The aim here is to find the pressure at which the volume per atom of Se (P3_221) reaches 22.25 Å³, to within 0.04 Å³. This was done with calculations using LDA in CP2K 2026.2. Because the available runs cover just 0, 0.5, 1 and 1.5 GPa, the question can only be answered to the resolution of these settings.

I started at 0.5 GPa, which gives 22.75 Å³. It is known that pressure lowers the volume per atom. As the result up to this point was too high, this pointed towards 1.5 GPa, which gave 22.22 Å³. With 22.22 Å³ at 1.5 GPa, the target is met, and two runs were needed altogether. An interpolation between the runs suggests that exactly 22.25 Å³ corresponds to about 1.443 GPa.